This section finds the strain along [110] under uniaxial stress at which KBH4 (F-43m) has a volume per atom of 12.07 Å³, within 0.01 Å³. The runs use r2SCAN in VASP 6.6.1. Runs are available only at -2, -1, 0, +1 and +2 %.

A first run is made at 0 %. The result is 12.05 Å³. The result so far is too low. Since stretching a crystal usually gives it more volume, the next setting is +2 %. It gives 12.17 Å³. Between 0 % and +2 %, the value passes the target. So +1 % is tried next. It gives 12.11 Å³. The settings 0 % and +1 % are neighbours. The target of 12.07 Å³ lies between their results. Neither result is within the tolerance. The closest is 0 %, with 12.05 Å³. A straight line between the two results reaches the target at about +0.3 %.